The task is to pick out, from 10 crystals of three elements, a crystal whose volume per atom is 13.3 Å³ within 0.8 Å³. Candidates are run one after another with PBE in the unnamed plane-wave code.

The table gives the mean atomic mass of every candidate, already known before the search.

```
candidate  structure  mean atomic mass (u)
Ba2Ir3Si      P6/mmm                 146.6
WSi2C3        P6/mmm                  46.0
Lu2Si3P       P4/mmm                  77.5
Zr2TiO6         C2/m                  36.3
AlIn2Sb3      P4/mmm                 103.7
IrRuSi3         P6mm                  75.5
TiSiTe4         P6mm                  97.7
TaPd2Ge3      P6/mmm                 101.9
Ta3B2N        P6/mmm                  96.4
Mg5ZnO6       P4/mmm                  23.6
```

In earlier results for crystals of three elements, a larger volume per atom was mostly found together with a higher mean atomic mass. This steers the choice. Began with TaPd2Ge3 and got 27.5 Å³. Since the last result is too high, tried WSi2C3 (a lower mean atomic mass, 46.0 u) and got 17.1 Å³. Linear estimate from the last two results: target near a mean atomic mass of 25.6 u. Closest remaining candidate is Mg5ZnO6 (23.6 u). Result: 9.7 Å³. A straight line through the last two results puts the target at a mean atomic mass of about 34.5 u. Nearest of those left is Zr2TiO6, at 36.3 u, and it gives 13.0 Å³. This is the crystal sought (target 13.3 Å³). Search stopped after four runs.